Using r2SCAN0 in VASP 6.6.1, we calculate the minimum direct gap of 13 crystals that contain aluminium one by one until a value of 3.78 eV, within 0.20 eV, is found. The calculations start from structures previously relaxed with PBEsol. The candidates and their known mean atomic mass are as follows.

| candidate | mean atomic mass (u) |
|---|---|
| GaAlAs2 (Pmn2_1) | 61.64 |
| NbAlO4 (P-4m2) | 30.65 |
| AlInBiAs (Pmm2) | 106.43 |
| TaAlO4 (Cmmm) | 45.32 |
| Sc2AlGaO6 (P-6m2) | 28.26 |
| Al3InP4 (Amm2) | 39.96 |
| Sc2AlInO6 (P-6m2) | 32.77 |
| AlCuTeS (I2_12_12_1) | 62.55 |
| AlN (wurtzite) | 20.49 |
| InAlN2 (Pmc2_1) | 42.45 |
| LaYAl2O6 (R32) | 37.78 |
| ScAl3N4 (Pm-3m) | 22.74 |
| YAlN2 (C2/m) | 35.98 |

Among crystals that contain aluminium, a higher mean atomic mass mostly goes with a smaller minimum direct gap, according to earlier results. The search uses this trend.

The calculation begins with InAlN2 and yields 3.56 eV.

Being below the target, the result calls for a lower mean atomic mass. The next candidate, Al3InP4 at 39.96 u, gives 3.03 eV.

The result for Al3InP4 does not follow the expected trend and moves away from the target. The mean atomic mass is therefore not the sole influence, and further candidates are calculated. To raise the result, we select NbAlO4, with a lower mean atomic mass of 30.65 u. Its value is 4.76 eV.

Drawing a straight line through the last two points gives a mean atomic mass of about 35.92 u for the target. YAlN2, with 35.98 u, is the nearest of those left and gives 3.73 eV.

This crystal is therefore the one sought, found after four runs.